**Finding the biaxial strain in the (010) plane that gives LuGaAsP (Pmm2) its target volume per atom**

At which biaxial strain in the (010) plane does the volume per atom of LuGaAsP (Pmm2) hit 25.96 Å³, within 0.04 Å³? We find out by running PBEsol calculations in VASP. We can run the calculations at -1.6, -0.8, 0, +0.8 and +1.6 % and at no other settings.

First up is −0.8 %, giving 25.27 Å³. So far the result is too low. We know that stretching a crystal usually gives it more volume, so that points to 0 % as the next setting. It gives 25.49 Å³. From the last two runs, a linear estimate lands at about +1.71 %. The closest setting we can use is +1.6 %. Result: 25.97 Å³. That is inside the tolerance, so the search stops here after three runs.